Target: a volume per atom of 23.55 Å³ within 0.50 Å³, among 14 crystals that contain sulfur. Each candidate is calculated in turn with PET-MAD-S 1.6 in UPET.

Known mean atomic mass of the candidates:

| candidate | structure | mean atomic mass (u) |
|---|---|---|
| ZnCd3Te2SeS | Cm | 96.11 |
| MgCdSeS | Pmm2 | 61.94 |
| Pb5Te2Se2S | Imm2 | 148.12 |
| Sn7Se5S2 | C2/m | 92.14 |
| CdCu3S4 | P3m1 | 53.91 |
| Hg5Te4S | R3m | 154.54 |
| Ag6AsPS6 | R3 | 67.53 |
| Na2Bi2Se3S | Imm2 | 91.61 |
| CdCu4S5 | R3m | 52.69 |
| W3MoS12 | P4mm | 64.51 |
| Rb2TaAgS4 | Fddd | 73.50 |
| InPS4 | I-4 | 45.67 |
| Li2Pd3SN8 | R-3m | 34.09 |
| Zr2CdHgS6 | R32 | 68.78 |

For crystals that contain sulfur, earlier results link a higher mean atomic mass mostly to a larger volume per atom. The search uses this to choose candidates.

The first candidate is ZnCd3Te2SeS, with a volume per atom of 29.28 Å³.

This is too high, so a crystal with a lower mean atomic mass comes next: MgCdSeS, with 61.94 u. It gives 25.65 Å³.

A straight line through the last two points calls for a mean atomic mass of about 42.17 u. InPS4, whose mean atomic mass is 45.67 u, comes nearest and gives 25.18 Å³.

The result is too high, so Li2Pd3SN8 follows, with a lower mean atomic mass of 34.09 u. It yields 10.51 Å³.

Mean atomic mass of the wanted crystal, as inferred from the results and the search rule: between 34.09 u and 45.67 u. No untried candidate lies in this range, so the search stops here. The closest value, 25.18 Å³, belongs to InPS4.